Target: transverse strain of Mg3ZnO4 (Imm2) equal to -0.96 %, tolerance 0.09 %. Variable: strain along [100] under uniaxial stress. Method: rigid-ion Morse. Program: LAMMPS. Runs are available only at the following settings: -2, -1, +1 and +2 %.

Starting at +1 %, the result is -0.44 %. The current result is too high. It is known that a crystal that is stretched in one direction usually shrinks across it. Accordingly, +2 % is chosen next. Result: -0.91 %. The tolerance is met. No further runs are made.